Among 10 crystals that contain lanthanum, one is sought whose elastic constant C11 lies within 5.00 GPa of 218.37 GPa. The elastic constant C11 is obtained candidate by candidate from PBEsol calculations in the unnamed plane-wave code.

The formation energy of each candidate is known from earlier calculations and is listed below.

```
candidate   structure  formation energy (eV/atom)
La3SnO          Pm-3m                     -1.6029
LaSc2RuO6          R3                     -2.7513
La5Pb3Br     P6_3/mcm                     -0.9162
LaGaRu         P4/nmm                     -0.5126
LaH2F          P6/mmm                     -1.6470
La2ReO5          P4/n                     -2.8681
La2AlGaNi8      P-6m2                     -0.4110
La2Mn2O7        Fd-3m                     -2.5470
La6InAg         P-6m2                     -0.1653
La2HSe2F        P-6m2                     -2.2889
```

For crystals that contain lanthanum, earlier calculations indicate that the elastic constant C11 is mostly lower where the formation energy is higher. The selection of candidates follows this trend. The first calculation, for La2Mn2O7, yields 286.37 GPa. With the result above the target, La3SnO follows, having a formation energy of -1.6029 eV/atom, which is higher. Its result is 138.71 GPa. The straight line through the two most recent results meets the target at a formation energy of about -2.1122 eV/atom. Nearest of the rest is La2HSe2F, at -2.2889 eV/atom, with a result of 162.84 GPa. The formation energy of the wanted crystal should lie between -2.5470 eV/atom and -2.2889 eV/atom, on the evidence of the results so far and the rule behind the search. No untried candidate is to be found there, so the search stopped after three runs. The nearest result was 162.84 GPa, for La2HSe2F.